In this example we ask at which biaxial strain in the (001) plane the volume per atom of CdGeH2O4 (Pm) reaches 9.56 Å³, within 0.01 Å³. We answer the question with calculations using MACE-MPA-0 in MACE 0.3.16. The available settings are limited to -1, -0.5, 0, +0.5 and +1 %, and the answer must be sought among these.

To begin with, we try 0 %, and the result is 9.44 Å³.

Our result is too low, and we use what is known to decide the next step. As stretching a crystal usually gives it more volume, the appropriate setting is +1 %. With it we obtain 9.56 Å³. The value agrees with the target of 9.56 Å³ within the tolerance, which concludes the search after two runs.